We want the pressure at which Nb (bcc) has a volume per atom of 17.393 Å³, within 0.070 Å³. To find it, runs are made with PBE in Quantum ESPRESSO. Only the settings 0, 4, 8 and 16 GPa are available for calculation.

A first calculation at 16 GPa yields 16.735 Å³.

The current value is too low. It is known that pressure lowers the volume per atom, so the appropriate next step is 8 GPa, for which the value is 17.362 Å³. This meets the target. The setting sought is 8 GPa, where the value is 17.362 Å³, and two runs were needed to find it.